### Finding the strain along [100] under uniaxial stress that sets the volume per atom of Ga2InAsP2 (Imm2)

Which strain along [100] under uniaxial stress brings the volume per atom of Ga2InAsP2 (Imm2) to 23.75 Å³? We accept results within 0.02 Å³. Each run is done with MACE 0.3.16 at the MACE-MPA-0 level. The list of possible settings is fixed: -2.4, -1.2, 0, +1.2 and +2.4 %. Runs at other settings are not possible.

The first run, at 0 %, gives 23.63 Å³. The last result is too low. The relevant physics is that stretching a crystal usually gives it more volume. +2.4 % lies on the side this suggests. Its result is 23.88 Å³. A linear estimate from the last two points puts the target near +1.2 %. We run +1.2 %, the closest setting. It gives 23.76 Å³. That is close enough to 23.75 Å³. We stop after three runs.